The task is to find, among 13 crystals that contain palladium, a crystal whose mean nearest-neighbour distance is 1.9442 Å, with a tolerance of 0.0200 Å. Each candidate is calculated in turn using LDA in SIESTA.

The candidates, with their known mean atomic mass, are listed in the following table.

```
candidate            mean atomic mass (u)
PdPtS2 (C2/m)                          91
Cd3Pd3Sb2 (Pm)                        113
MgHgPd2O4 (C2/m)                       63
Ni3PdSn4 (Pm)                          95
AuPd3 (Cmmm)                          129
Ti4PdPt3Sn4 (P-43m)                   113
PdTe (R-3m)                           117
Ni2PdRuGe4 (Pm)                        77
Pd5Re3 (Pmm2)                         136
Ta3Pd2 (I4/mmm)                       151
Ag2PdSn (P3m1)                        110
PdSe (NiAs type)                       93
PdPtS4 (P2/m)                          72
```

For crystals that contain palladium, previous results indicate that the mean nearest-neighbour distance is mostly larger where the mean atomic mass is higher. The search makes use of this when choosing the next crystal.

1. The search begins with Ag2PdSn, for which the calculation gives 2.7424 Å.
2. Since the value exceeds the target, the next candidate should have a lower mean atomic mass. This is MgHgPd2O4, at 63 u, which yields 1.9458 Å.

This crystal is therefore the one we were looking for, and no further candidates need checking.